Minimum direct gap of SnF4 (C2/c) as a function of pressure

The aim is to find the pressure at which the minimum direct gap of SnF4 (C2/c) reaches 2.83 eV, within 0.01 eV. This is determined by calculations with rVV10 in VASP 6.6.1. No settings other than 0, 1, 2, 3 and 4 GPa are accessible to calculation.

The first run, at 0 GPa, gives 2.72 eV. The value from the first run was too low, and that run already used an extreme setting. So the search can only go one way. 1 GPa comes next and gives 2.74 eV. Since the last step moved toward the target without reaching it, the setting is taken further, to 2 GPa, giving 2.77 eV. A straight line through the last two runs reaches the target at about 4.0 GPa. The nearest available setting, 4 GPa, gives 2.83 eV. This satisfies the tolerance. In total the search comprised four runs.